Target: a mean nearest-neighbour distance of 2.787 Å ± 0.002 Å for In3Cu2Sn (Amm2). Setting varied: pressure. Method: r2SCAN, run in GPAW. The accessible settings are limited to 0, 1.5, 3 and 4.5 GPa.

The search starts at 0 GPa, which gives 2.820 Å. 3 GPa is chosen next, because the value is too high and pressure usually brings the atoms closer together. It gives 2.787 Å. The target 2.787 Å is met within the tolerance, and the search ends.